The task is to find the biaxial strain in the (0001) plane at which ScTaMn4 (P-6m2) has a density of 9.04 g/cm³, within 0.01 g/cm³. Calculations with PET-OMat-S, run in UPET, provide the answer. The available runs cover 0, +0.8, +1.6 and +2.4 % and nothing in between.

The search opens at 0 %, where the result is 9.18 g/cm³. The value so far is too high. Since stretching a crystal usually lowers its density, the next setting to try is +0.8 %, which gives 9.11 g/cm³.

A straight line through the last two runs reaches the target at about +1.60 %. The nearest available setting is +1.6 %, which gives 9.04 g/cm³. The value meets the target of 9.04 g/cm³ within the tolerance. The search is complete after three runs.

All of the runs discussed above are gathered here in the order they were performed.

| strain (%) | density (g/cm³) |
|---|---|
| 0 | 9.18 |
| 0.8 | 9.11 |
| 1.6 | 9.04 |